Among 9 crystals that contain zinc, which one has a band gap of 1.04 eV, within 0.05 eV? We calculate the band gap one candidate at a time with PBE0 in PySCF. The geometries used here come from an earlier relaxation with PBE.

For every candidate the mean atomic mass is already known, and here it is:

| candidate | structure | mean atomic mass (u) |
|---|---|---|
| Zn2SiGeAs4 | I-4 | 66.4 |
| ZnHgSeS | R3m | 94.3 |
| ZnHgSe2 | P3m1 | 106.0 |
| ZnHgSe2 | R3m | 106.0 |
| ZnCdSeS | P3m1 | 72.2 |
| ZnHgSe2 | P6_3mc | 106.0 |
| ZnCd3Se4 | P-43m | 89.8 |
| ZnSiAs2 | I-42d | 60.8 |
| Zn2SeS | P3m1 | 60.4 |

We lean on earlier results for crystals that contain zinc here, which show that those with a higher mean atomic mass mostly have a smaller band gap. First up is Zn2SeS, which gives 2.98 eV. We're above the target, so we pick ZnHgSe2 (P3m1), whose mean atomic mass of 106.0 u is higher. That gives 1.04 eV. With that result, close to 1.04 eV, this crystal is the one the search was looking for.